Calculations with PBE in CP2K 2026.2 are used to find, among 9 crystals of four elements, a crystal with an effective electron mass of 1.162 mₑ, within 0.040 mₑ. The candidates are treated one at a time. The calculations were performed on crystal structures that had first been relaxed with PBEsol. Earlier calculations provide the minimum direct gap for every candidate. These values are collected below.

```
candidate,structure,minimum direct gap (eV)
LaScZnO4,I4mm,1.5
Na2WSnO6,R-3,3.0
NaLaZr2O6,I-42m,3.8
AlB5As2P4,Cm,1.5
Sn2Pb4P2O13,Imm2,1.5
HfSiGe4N8,C2/m,1.0
Sc2AlGaO6,Cm,4.0
Al2GaInS6,R3,1.7
SrSc2ZrO6,P2_1/c,3.1
```

Among crystals of four elements, a larger minimum direct gap has generally been found to accompany a larger effective electron mass in earlier results. The selection of candidates is guided accordingly. Starting with Sn2Pb4P2O13, the calculated effective electron mass is 0.223 mₑ. To raise the result, a candidate with a larger minimum direct gap is selected, namely NaLaZr2O6 (3.8 eV). It yields 1.141 mₑ. The result matches the target of 1.162 mₑ within the tolerance, so this crystal is identified as the one sought.